# Screening crystals of space group P-6m2 that contain chlorine for a target formation energy

Question: which of 14 crystals of space group P-6m2 that contain chlorine has a formation energy of -0.645 eV/atom, within 0.060 eV/atom? The formation energy is calculated for one candidate at a time with MACE-MPA-0 in MACE 0.3.16. Earlier calculations give the following mean nearest-neighbour distance for the candidates.

| candidate | mean nearest-neighbour distance (Å) |
|---|---|
| Tl3ICl2 | 3.342 |
| NaSr2AsCl2 | 3.043 |
| Ti2Pb2P3Cl3 | 2.628 |
| K3BrCl2 | 3.246 |
| CsBa2AsCl2 | 3.376 |
| Cs3ICl2 | 3.601 |
| KSr2AsCl2 | 3.134 |
| Mn2SbCl | 2.768 |
| Sr2TlAsCl2 | 3.137 |
| Mn2PCl | 2.461 |
| LiNbNCl | 2.315 |
| Mn2AsCl | 2.614 |
| Cs6IClO2 | 3.081 |
| Mg2PCl | 2.581 |

Guide for the search: in crystals of space group P-6m2 that contain chlorine, earlier results pair a larger mean nearest-neighbour distance mostly with a lower formation energy. The first candidate, Sr2TlAsCl2, gives -1.474 eV/atom. Since the value is below the target, Ti2Pb2P3Cl3 follows, with its smaller mean nearest-neighbour distance of 2.628 Å. It gives -0.629 eV/atom. That matches the target within tolerance. The search ends with this crystal.